At which pressure does the band gap of Ga2InP3 (R3) come to 0.969 eV, within 0.010 eV? Calculations with PBEsol in GPAW 26.7.0 answer the question. Runs exist only at the following settings: 0, 1.5, 3 and 4.5 GPa.

Starting at 4.5 GPa, the calculation gives 1.105 eV. A value that is too high at the outermost setting leaves only one direction open. The search therefore tries 1.5 GPa next and obtains 0.971 eV. That matches the target of 0.969 eV within the tolerance, and the search ends after two runs.